## Tuning the in-plane stress of SrHfAl2O6 (Imm2) by biaxial strain in the (001) plane

Goal: an in-plane stress of 4.4 GPa for SrHfAl2O6 (Imm2), within 0.5 GPa, set by biaxial strain in the (001) plane. All runs are MACE-MPA-0 calculations in MACE 0.3.16. The answer must come from runs at -1.6, -0.8, +0.8 and +1.6 %, since these are the only settings that can be computed.

At +0.8 %, the result is 2.4 GPa. The value is too low. Since more stretching needs more tensile stress, the next run uses +1.6 %, which gives 4.6 GPa. This is close enough to 4.4 GPa. The search is complete. Between the runs, interpolation gives about +1.527 % for exactly 4.4 GPa.